**Searching among sheets that contain chlorine for a wanted ionisation energy**

The question here was which of the 11 sheets that contain chlorine reaches an ionisation energy of 8.122 eV to within 0.080 eV. I used r2SCAN in VASP and calculated the candidates one after the other. Before these calculations, I had relaxed the crystal structures with PBE+D3(BJ). From earlier calculations, I already knew the band gap of each candidate. These values are listed here:

| candidate | form | band gap (eV) |
|---|---|---|
| AlClO | 3 layers | 6.679 |
| ZrTiN2Cl2 | 2 layers | 1.362 |
| VClO | single layer | 0.166 |
| ZrNCl | single layer | 2.196 |
| NaBiCl4 | 2 layers | 3.146 |
| MgCdCl4 | single layer | 4.921 |
| MnPbI2Cl2 | 2 layers | 2.899 |
| VCl3 | single layer | 0.561 |
| MgCl2 | 4 layers | 6.554 |
| CdCl2 | 4 layers | 4.256 |
| LiGaCl4 | 3 layers | 3.804 |

My choice was guided by a trend in earlier results for sheets that contain chlorine: those with a larger band gap mostly also have a higher ionisation energy. For NaBiCl4, the first candidate, I got an ionisation energy of 7.849 eV. This was too low, so I chose a crystal with a larger band gap next: LiGaCl4, whose band gap is 3.804 eV. It gave 8.151 eV. This crystal matches the target of 8.122 eV within the tolerance, which ended my search.